LDA calculations in VASP are used to find the pressure at which the lattice parameter c of LaScO3 (R-3c) equals 13.52 Å to within 0.01 Å. Runs are available at 0, 2, 4 and 6 GPa and at no other settings.

At 6 GPa, the starting point, the calculation yields 13.39 Å. The value obtained so far is too low. Since pressure usually shortens the lattice parameters, the next run uses 4 GPa, which gives 13.45 Å. A straight line through the last two runs reaches the target at about 1.7 GPa. The nearest available setting is 2 GPa, which gives 13.52 Å. With this result inside the tolerance, we stop after three runs.